### Selection by shear modulus within crystals of two elements

The task is to identify, among 13 crystals of two elements, one with a shear modulus of 18.21 GPa within 2.00 GPa. Calculations with CHGNet 0.3.0 in the chgnet package are carried out for one candidate at a time.

The volume per atom of each candidate is known from earlier calculations and is listed below.

```
candidate             volume per atom (Å³)
GeO2 (rutile)                          9.7
La2O3 (P-3m1)                         16.7
ScAl2 (cubic Laves)                   18.1
GdIn3 (Cu3Au type)                    25.5
MoC (rock salt)                       10.5
GaNi3 (Cu3Au type)                    11.4
CdPd (WC type)                        17.9
Pt3Sn (Cu3Au type)                    16.8
Mg2Ge (antifluorite)                  22.1
NbW2 (Fmmm)                           16.8
CaZn5 (P6/mmm)                        17.9
Au3Pd (Cu3Au type)                    17.4
Mg2Pb (antifluorite)                  27.9
```

For crystals of two elements, a larger volume per atom has mostly been accompanied by a lower shear modulus in earlier results. This relation is used to direct the search. The search started from Au3Pd, for which the calculated shear modulus is 13.75 GPa. The last result is too low, so a crystal with a smaller volume per atom was taken next: La2O3, with a volume per atom of 16.7 Å³. It gave 17.34 GPa. The result matches the target of 18.21 GPa, so this is the crystal that was looked for.